Crystals that contain tin screened for a target longitudinal speed of sound

From a set of 9 crystals that contain tin, a crystal with a longitudinal speed of sound of 5.95 km/s (tolerance 0.04 km/s) is sought. The calculations are carried out with MACE-MPA-0 in MACE, for one candidate at a time. The table below shows the mean nearest-neighbour distance of each candidate, as obtained in earlier calculations.

<table>
<tr><th>candidate</th><th>structure</th><th>mean nearest-neighbour distance (Å)</th></tr>
<tr><td>Sn2Sb2O7</td><td>Fd-3m</td><td>2.14</td></tr>
<tr><td>Ba3HfSn2O9</td><td>P4/mmm</td><td>2.26</td></tr>
<tr><td>Mg3Al2SnO8</td><td>Cm</td><td>1.94</td></tr>
<tr><td>HfSnO3</td><td>cubic perovskite</td><td>2.24</td></tr>
<tr><td>HfGe2SnO8</td><td>I-4m2</td><td>1.83</td></tr>
<tr><td>Ba4HfTi2SnO12</td><td>I4/mmm</td><td>2.20</td></tr>
<tr><td>Ca3Ti2SnO9</td><td>Amm2</td><td>1.99</td></tr>
<tr><td>Ge2SnN4</td><td>I-42d</td><td>1.90</td></tr>
<tr><td>Sc2TiSnO7</td><td>Cm</td><td>1.93</td></tr>
</table>

Earlier results for crystals that contain tin show that those with a larger mean nearest-neighbour distance mostly have a lower longitudinal speed of sound. This trend guides the choice of the next candidate. The initial calculation, for Ba4HfTi2SnO12, returns 6.40 km/s. That is too high, so the next candidate has a larger mean nearest-neighbour distance: Ba3HfSn2O9, at 2.26 Å. It gives 5.93 km/s. The deviation from the target is within the tolerance, which identifies this crystal as the one sought.